The aim is a mean nearest-neighbour distance of 2.910 Å (tolerance 0.003 Å) for YRh (CsCl type), to be reached by adjusting the pressure. All runs are carried out with ABINIT at the PBE level. The available settings are restricted to 0, 2, 4 and 8 GPa.

Starting at 0 GPa, the calculation yields 2.974 Å. The current value being too high, the next setting is taken on the side indicated by the fact that pressure usually brings the atoms closer together. At 4 GPa, 2.940 Å is found.

On a straight line through the last two results the target lies near 7.5 GPa. This is approximated by 8 GPa, which gives 2.911 Å. With 2.911 Å at 8 GPa, the result lies within the tolerance, and the search ends after three runs.